Out of 10 crystals that contain rhodium, we want the one with a maximum zone-centre phonon frequency without LO shift of 182.0 cm⁻¹, give or take 10.0 cm⁻¹. Each candidate gets its own r2SCAN run in VASP 6.6.1.

We already know the mean nearest-neighbour distance of each candidate from earlier calculations. Here they are.

```json
[
  {"candidate": "AlRh2", "structure": "I4/mmm", "mean nearest-neighbour distance (Å)": 2.5269},
  {"candidate": "NbRhPb", "structure": "half-Heusler", "mean nearest-neighbour distance (Å)": 2.7077},
  {"candidate": "NbRhGe", "structure": "half-Heusler", "mean nearest-neighbour distance (Å)": 2.5724},
  {"candidate": "Al2CoRh", "structure": "P4/mmm", "mean nearest-neighbour distance (Å)": 2.4962},
  {"candidate": "VRh", "structure": "CsCl type", "mean nearest-neighbour distance (Å)": 2.6286},
  {"candidate": "YRh2Si2", "structure": "I4/mmm", "mean nearest-neighbour distance (Å)": 2.5308},
  {"candidate": "NbRh3", "structure": "Cu3Au type", "mean nearest-neighbour distance (Å)": 2.7359},
  {"candidate": "RhW", "structure": "P4/mmm", "mean nearest-neighbour distance (Å)": 2.7292},
  {"candidate": "Mn3RhN", "structure": "Pm-3m", "mean nearest-neighbour distance (Å)": 2.0173},
  {"candidate": "Rh3Si2", "structure": "P-3m1", "mean nearest-neighbour distance (Å)": 2.4055}
]
```

Earlier results for crystals that contain rhodium show a pattern. Those with a larger mean nearest-neighbour distance mostly have a lower maximum zone-centre phonon frequency without LO shift. We use that to pick the next candidate.

The first run is Mn3RhN, and it gives 583.1 cm⁻¹. The value is too high, so we move to a larger mean nearest-neighbour distance. We take VRh (2.6286 Å) and get 184.1 cm⁻¹. Target met. VRh gives 184.1 cm⁻¹, after two runs in total.